HfSnS4 (Pc): finding the share of S replaced by Se that gives the wanted lattice parameter c

At what share of S replaced by Se does HfSnS4 (Pc) get a lattice parameter c of 6.348 Å, within 0.020 Å? Calculations with PBEsol in VASP answer that. Settings other than 0, 12.5, 50, 75 and 100 % could not be run, so only those values are covered.

I began at 12.5 % and got 6.426 Å. To see which way to go from a value that is too high, a second run at 0 % is needed. It gives 6.349 Å. With that, the target is met within tolerance and no further runs are needed.